### Pressure needed for a chosen mean nearest-neighbour distance in BaSrHf2O6 (Imm2)

Target: a mean nearest-neighbour distance of 2.1596 Å for BaSrHf2O6 (Imm2), within 0.0040 Å. I vary the pressure and calculate with r2SCAN, using the unnamed code. Only 0, 5, 10 and 20 GPa can be computed, so I stay with those.

I begin with 5 GPa and get 2.1713 Å. I need to correct a value that is too high. Given that pressure usually brings the atoms closer together, the setting to try is 10 GPa. It yields 2.1513 Å. The results for 5 GPa and 10 GPa lie on either side of 2.1596 Å, and these two settings are neighbours. Both are outside the tolerance, so the search stops here. 10 GPa comes closest, with 2.1513 Å. A linear estimate gives 7.9 GPa for the target.